The pressure at which BeTe (zinc blende) reaches the wanted elastic constant C11

In this part we want to find the pressure at which the elastic constant C11 of BeTe (zinc blende) reaches 127 GPa, within 1 GPa. To answer this we ran calculations with PBEsol in Quantum ESPRESSO. Only the settings 0, 2, 4 and 6 GPa were possible for the runs.

At 0 GPa, the result is 102 GPa. The value from the first run, at the extreme setting, was too low. With only one direction left to go, we moved on to 4 GPa. This run gave 119 GPa. A straight line through the last two runs reaches the target at about 5.9 GPa. The nearest setting we can use is 6 GPa, and it gives 127 GPa. With 127 GPa at 6 GPa, the target is met. Altogether this took three runs.